At which biaxial strain in the (0001) plane does the Fermi velocity of TaSiC2 (P3m1) come to 3.347 ×10⁵ m/s, within 0.008 ×10⁵ m/s? The question was answered with PBE calculations carried out in GPAW. Runs are available at 0, +1.5, +3 and +4.5 % and at no other settings, which means the setting in question can only be one of these.

Starting at 0 %, the calculation gives 3.253 ×10⁵ m/s.

The first run sat at one end of the available settings, and its value came out too low. That left settings on one side only, so the search moved to +3 %, which gave 3.399 ×10⁵ m/s.

A linear estimate from the last two results places the target near +1.9 %. The closest setting available is +1.5 %, where the value is 3.346 ×10⁵ m/s.

Since the value is within the tolerance, the search ends at this run, having used three runs in total.

Taken together, the runs described above are summarized below in the order of their execution.

| strain (%) | mean Fermi velocity (×10⁵ m/s) |
|---|---|
| 0 | 3.253 |
| 3 | 3.399 |
| 1.5 | 3.346 |